Debye temperature screening across crystals of space group R3m

Target: Debye temperature equal to 422.7 K within 20.0 K, among 11 crystals of space group R3m. Method SevenNet-l3i5, code SevenNet, one candidate per run. Each candidate already has a calculated mean nearest-neighbour distance from earlier work. These are the values:

```
candidate   mean nearest-neighbour distance (Å)
NbSiC2                                   1.9686
GaBSbAs                                  2.2378
ZrHf2SnS8                                2.6151
TaVSiC                                   2.2112
Si3Sn7                                   2.6695
GaHgSbTe                                 2.7215
Zn5Te4S                                  2.5800
Hf2Nb2CrC5                               2.2216
Co2NiPtSi8                               2.3022
BaSrIN                                   2.9310
Ti2SiN                                   2.2321
```

Previous results for crystals of space group R3m say that a larger mean nearest-neighbour distance mostly means a lower Debye temperature, at least within this group. The search relies on that.

First candidate: ZrHf2SnS8, with a Debye temperature of 252.4 K. Below target, so the next candidate has a smaller mean nearest-neighbour distance: Co2NiPtSi8 at 2.3022 Å. It gives 308.6 K. The result is too low. TaVSiC, whose mean nearest-neighbour distance is 2.2112 Å and so smaller, gives 382.1 K. Too low, so next a crystal with a smaller mean nearest-neighbour distance: NbSiC2 (1.9686 Å), which gives 536.4 K. Result after four runs: no hit. Based on the values so far and the search rule, the crystal being sought should have a mean nearest-neighbour distance between 1.9686 Å and 2.2112 Å, but none of the untried candidates falls in that range. Closest was TaVSiC at 382.1 K.